I want to know at which biaxial strain in the (110) plane the in-plane stress of Zr3HfC4 (Pm-3m) comes to 5.5 GPa, within 1.0 GPa. To find out, I run PBEsol calculations in the unnamed code. I can only run the calculation at the following settings: -2.4, -1.2, +1.2 and +2.4 %.

At +2.4 % the calculation gives 11.6 GPa.

My result is too high at this point. Since more stretching needs more tensile stress, the next setting should be +1.2 %. It gives 6.0 GPa. That meets the tolerance, and the search is complete.